# SrTiSnPbO6 (R3m): matching a target minimum direct gap by varying the strain along [0001] under uniaxial stress

The question was at which strain along [0001] under uniaxial stress the minimum direct gap of SrTiSnPbO6 (R3m) reached 2.78 eV, within 0.01 eV. We answered it with PBE calculations in CP2K 2026.2. The available settings were -1.5, -0.75, 0, +0.75 and +1.5 %. No others could be used.

We started at -1.5 %. The result was 2.86 eV. The first run had used the setting at one end of the range. Its result was too high. Only settings on one side were left. The next was 0 %. It gave 2.81 eV. We drew a straight line through the last two results. It hit the target near +0.90 %. We ran the closest setting, +0.75 %, and got 2.78 eV. This lay within the tolerance of the target, so we stopped.